**Finding the share of Co replaced by Zn at which HfGaCo (P-62m) reaches a set volume per atom**

Using PBEsol in VASP 6.6.1, runs at several settings of share of Co replaced by Zn are made until the volume per atom of HfGaCo (P-62m) lies within 0.090 Å³ of 14.721 Å³. At settings other than 0, 33.3, 66.7 and 100 %, no runs are possible.

Starting at 33.3 %, the result is 15.232 Å³. That is too high, and one run alone does not show which way to go, so a second run is made at 100 %. It gives 16.449 Å³. By a linear estimate from the last two runs, the target lies near 5 %. The closest setting available, 0 %, gives 14.661 Å³. This is within the tolerance, so the search ends here.